## Screening sheets that contain cadmium by effective electron mass

Which of 10 sheets that contain cadmium has an effective electron mass of 0.46 mₑ, within 0.02 mₑ? The effective electron mass is calculated for one candidate at a time, with PBE+D3(BJ) in VASP. We start from earlier calculations. They give the following band gap for the candidates.

```
candidate            form  band gap (eV)
ZnCd2Cl6     single layer            4.0
CdSnS2       single layer            0.9
Cd2SbPS6         2 layers            1.3
CdI2             2 layers            2.3
ZnCd3Se4         5 layers            0.9
Cd3HgBr3Cl5  single layer            2.7
CdCl2            3 layers            3.6
MgCd2Cl6     single layer            4.1
CdMoTeO6     single layer            3.3
CdH2O2       single layer            2.3
```

For sheets that contain cadmium, earlier results help. When the band gap is larger, the effective electron mass is mostly larger as well. The choice follows this trend.

The search begins with CdCl2. It gives 0.39 mₑ.

That is too low. So a crystal with a larger band gap comes next: ZnCd2Cl6, whose band gap is 4.0 eV. It gives 0.46 mₑ.

Close enough. This is the crystal with a result near 0.46 mₑ, and no more candidates are needed.